### A prescribed uniaxial stress for TiN (P6_3/mmc) and the strain along [11-20] under uniaxial stress required to reach it

The following question is considered: at which strain along [11-20] under uniaxial stress is a uniaxial stress of 6.6 GPa obtained for TiN (P6_3/mmc), within 0.9 GPa? It is answered by calculations with PBEsol in VASP 6.6.1. The settings open to calculation are restricted to -2, -1, +1 and +2 %.

The starting point is +2 %, for which 9.0 GPa is found. The value obtained so far is too high. Since more stretching needs more tensile stress, the next run is made at -1 %, which gives -4.6 GPa. The target lies between the results at -1 % and +2 %, so the next run is made at +1 %, between the two. It gives 4.6 GPa. Neither +1 % nor +2 % gives a result within the tolerance, even though these two neighbouring settings bracket the target of 6.6 GPa. The closer of the two is +1 %, with 4.6 GPa. By linear interpolation, the target would be met at about +1.5 %.